At which biaxial strain in the (111) plane does the band gap of CdTe (zinc blende) come to 0.563 eV, within 0.010 eV? We settle this by calculations with LDA in VASP. Calculations are available only at the following settings: 0, +0.75, +1.5 and +2.25 %.

The first run, at 0 %, gives 0.634 eV. Starting at the limit of the range, the first run gave too high a value. The remaining settings all lie on one side of it. Of these, +1.5 % comes next. Its run gives 0.495 eV. The last two runs, joined by a straight line, suggest about +0.77 %. We therefore try +0.75 %, the nearest available setting, which gives 0.559 eV. That is close enough to the target of 0.563 eV, and the search stops.